## Effect of biaxial strain in the (0001) plane on the mean nearest-neighbour distance of WMoTe2S2 (P-6m2), with a target value in view

Using MACE-MPA-0+D3(BJ) in MACE 0.3.16, I look for the biaxial strain in the (0001) plane at which WMoTe2S2 (P-6m2) reaches a mean nearest-neighbour distance of 2.5780 Å, within 0.0009 Å. I can run calculations only at the following settings: -1.5, -0.75, 0, +0.75 and +1.5 %.

I start at 0 % and obtain 2.5690 Å. So far the result is too low. Because stretching a crystal usually moves its atoms apart, the next run used +1.5 %. It gives 2.5784 Å. That is within the tolerance, so the search ends here. Exactly 2.5780 Å would lie at roughly +1.436 %, interpolating between runs.